This search goes through 11 crystals of space group C2/m that contain carbon looking for a band gap of 2.18 eV, within 0.09 eV. We run PBEsol in the unnamed code on one candidate at a time. For each candidate, the mean nearest-neighbour distance is known from calculations done before. The values are:

```
candidate   mean nearest-neighbour distance (Å)
HfTa2Nb2C5                               2.2230
TaNbV2C4                                 2.1252
SrC2                                     1.7497
CaC2                                     1.6841
Zr2Ta5C7                                 2.2236
MgZn2C3N6                                1.4660
Lu2C2O7                                  1.5237
TiTaV2C4                                 2.0848
BaC2                                     1.8122
MgC2                                     1.5742
LaCS                                     2.2707
```

In earlier results for crystals of space group C2/m that contain carbon, those with a larger mean nearest-neighbour distance have tended to show a smaller band gap, and we use that to choose the next candidate.

Our first calculation, for Zr2Ta5C7, gives 0.00 eV. The value is too low, so we went for SrC2, which has a smaller mean nearest-neighbour distance of 1.7497 Å. It gives 2.26 eV. This is the one we were looking for, found after two runs.